## Which of the crystals that contain tin has the band gap we want

We're looking through 10 crystals that contain tin for a band gap of 1.92 eV, with a tolerance of 0.08 eV. The band gap of each candidate is calculated with PBEsol+U in the unnamed plane-wave code as we go. Here is the volume per atom for every candidate, taken from earlier calculations:

```
candidate           volume per atom (Å³)
SnO2 (P4_2/mnm)                     12.2
SnSiO4 (F-43m)                      22.4
MgGeSn2O6 (R3)                      12.3
TiSnPb2O6 (Fm-3m)                   12.8
SnO2 (rutile)                       12.2
Ba2ZrSnO6 (P4/mmm)                  14.3
Ba2ZrSnO6 (Fm-3m)                   14.3
MgTiGeSnO6 (R3)                     11.6
SnSiO4 (Cmmm)                        9.9
TiSnPb2O6 (P4/mmm)                  12.8
```

We can lean on earlier results here. For crystals that contain tin, a larger volume per atom mostly comes with a larger band gap.

Starting with TiSnPb2O6 (P4/mmm), we get a band gap of 2.22 eV. That is too high, so a crystal with a smaller volume per atom comes next: MgTiGeSnO6, with a volume per atom of 11.6 Å³. It gives 1.20 eV. A straight line through the last two results puts the target at a volume per atom of about 12.4 Å³. Of the candidates left, MgGeSn2O6 is nearest, at 12.3 Å³, and gives 1.90 eV. That matches 1.92 eV, so the search ends here after three runs.